## Search over biaxial strain in the (001) plane for a chosen mean nearest-neighbour distance of NiSi2 (fluorite)

This search looks for the biaxial strain in the (001) plane that brings the mean nearest-neighbour distance of NiSi2 (fluorite) to 2.328 Å, to within 0.001 Å, using LDA calculations in VASP. The workflow accepts -1.2, 0, +1.2 and +2.4 % as settings and no others.

A first calculation at 0 % gives 2.322 Å. The current value is too low. Since stretching a crystal usually moves its atoms apart, the next run uses +2.4 %, which gives 2.335 Å.

Drawing a straight line through the last two results puts the target near +1.1 %. The next run uses +1.2 % and gives 2.328 Å. That lies within the tolerance, which ends the search.

The table below lists all runs described above, in the order in which they were made.

```
strain (%)  mean nearest-neighbour distance (Å)
0                                         2.322
2.4                                       2.335
1.2                                       2.328
```